# Finding the biaxial strain in the (0001) plane at which CdBr2 (R-3m) reaches a chosen band gap

This part asks at which biaxial strain in the (0001) plane the band gap of CdBr2 (R-3m) comes to 2.509 eV, with a tolerance of 0.010 eV. To answer this, calculations were run with rev-vdW-DF2 in Quantum ESPRESSO. No settings other than -1.2, 0, +1.2 and +2.4 % can be used in the calculations.

A first run is made at 0 %, and it gives 2.591 eV. The value is above the target. Since a single run does not show the direction, a second run at +2.4 % is needed, and it gives 2.410 eV. A straight line through the last two runs reaches the target at about +1.1 %. The nearest setting available is +1.2 %, which gives 2.503 eV. This result is close enough to the target of 2.509 eV, and the search stops after three runs.